Screening crystals of space group P3m1 that contain hydrogen for a target minimum direct gap

Sought here is a crystal among 8 crystals of space group P3m1 that contain hydrogen with a minimum direct gap of 1.734 eV, within 0.030 eV. Values come from PBE in CP2K 2026.2, one candidate at a time. Earlier calculations give the mean nearest-neighbour distance of each candidate:

```
candidate  mean nearest-neighbour distance (Å)
CaGaSiH                                 2.0918
SrGaSiH                                 2.1284
SrGaGeH                                 2.1531
CaGaGeH                                 2.1143
BaAlGeH                                 2.1673
SrAlGeH                                 2.1366
SrAlSiH                                 2.1256
KLaZnH6                                 1.9745
```

Earlier results for crystals of space group P3m1 that contain hydrogen show that those with a larger mean nearest-neighbour distance mostly have a smaller minimum direct gap. This guides the choice.

First up: SrAlSiH, with a minimum direct gap of 1.383 eV.

Too low. Turning to a smaller mean nearest-neighbour distance, the next candidate is CaGaSiH (2.0918 Å), which gives 1.372 eV.

Against expectation, CaGaSiH lands further from the target. Clearly mean nearest-neighbour distance alone does not decide, and the search continues. With the value too low, KLaZnH6 is tried next for its smaller mean nearest-neighbour distance of 1.9745 Å. Result: 1.751 eV.

This crystal is the one sought, matching 1.734 eV. The search ends after three runs.